**Setting the mean nearest-neighbour distance of TaMoSe2S2 (P-6m2) through the biaxial strain in the (0001) plane**

The task is to find the biaxial strain in the (0001) plane at which TaMoSe2S2 (P-6m2) has a mean nearest-neighbour distance of 2.4883 Å, within 0.0020 Å, using PBE+D3(BJ) in VASP 6.6.1. Calculations are available only at the following settings: -2.4, -1.2, 0, +1.2 and +2.4 %.

A first run is made at +1.2 %. It gives 2.5052 Å. The result is too high, and because stretching a crystal usually moves its atoms apart, the next setting is 0 %. It yields 2.4965 Å. By a linear estimate, the target lies at about -1.1 %. The next run uses the nearest available setting, -1.2 %, and gives 2.4887 Å. The result meets the target of 2.4883 Å within the tolerance, so no further run is needed. The search took three runs.